This part looks for a crystal among 9 films with (11-20) faces whose ionisation energy is 3.492 eV, with a tolerance of 0.070 eV. Candidates are calculated one after the other with rSCAN, using VASP 6.6.1. The crystal structures used here had been relaxed beforehand with a different method, PBEsol. From previous calculations, the band gap is known for all of the candidates. These values are collected in the table.

| candidate | crystal structure | film | band gap (eV) |
|---|---|---|---|
| Cd2HgSeS2(11-20) | P3m1 | 8.4 Å | 1.56 |
| AlGaSbP(11-20) | R3m | 8.2 Å | 1.10 |
| Sc3C2F(11-20) | P-3m1 | 8.3 Å | 0.59 |
| TlBiS2(11-20) | R-3m | 4.1 Å | 2.15 |
| Al2PN(11-20) | R3m | 10.3 Å | 1.15 |
| CsLuS2(11-20) | P6_3/mmc | 9.9 Å | 2.52 |
| GaAlSb2(11-20) | R3m | 13.0 Å | 0.77 |
| Ge2SnSe3(11-20) | P3m1 | 8.0 Å | 0.88 |
| Al2O3(11-20) | R-3 | 9.6 Å | 4.25 |

Previous results for films with (11-20) faces indicate that the ionisation energy is mostly higher where the band gap is larger. This relation guided the search. CsLuS2(11-20) is calculated first, with a result of 4.182 eV. Since the result is above the target, a crystal with a smaller band gap is chosen next. This is TlBiS2(11-20), whose band gap is 2.15 eV, and it gives 5.212 eV. With TlBiS2(11-20), the value moved away from the target instead of closer, which shows that the band gap does not decide everything. The search therefore continues. Since the result is above the target, a crystal with a smaller band gap is chosen next. This is Sc3C2F(11-20), whose band gap is 0.59 eV, and it gives 3.477 eV. With this value inside the tolerance, this crystal is the one that was looked for.